# Selecting crystals that contain silicon by their shear modulus

Calculations with PET-OMat-S in UPET 0.3.1 were used to find which of 13 crystals that contain silicon has a shear modulus of 51.6 GPa, within 4.0 GPa. We calculated one candidate at a time.

The table below lists the volume per atom of each candidate, taken from earlier calculations.

```
candidate,structure,volume per atom (Å³)
Ta2MoSi6,Immm,14.363
Ni2IrMoSi4,Pm,13.426
ScMn6Si3Sn3,P-6m2,15.245
Li2Ga2SiGe,P-4m2,17.427
Si5GeC4,Cm,12.506
Ni2IrRuSi4,Pm,13.232
ScTiSi,P4/nmm,18.165
Pd5Pt3Si4Ge4,Pm,15.973
SnSiO4,Cmmm,10.218
TiSi3Ge4,P-43m,23.152
CoNiSiGe,Pmc2_1,12.692
Si4PbC5,Cm,11.790
Hf2SiGeO8,Pm,10.771
```

For crystals that contain silicon, earlier results indicate that the shear modulus is mostly lower where the volume per atom is larger. The choice of candidates follows this trend. We started with SnSiO4, which gave 117.6 GPa. Since the value was above the target, we chose a crystal with a larger volume per atom. The choice was Pd5Pt3Si4Ge4, at 15.973 Å³, which gave 51.2 GPa. It is therefore the crystal that was looked for. The search required two runs.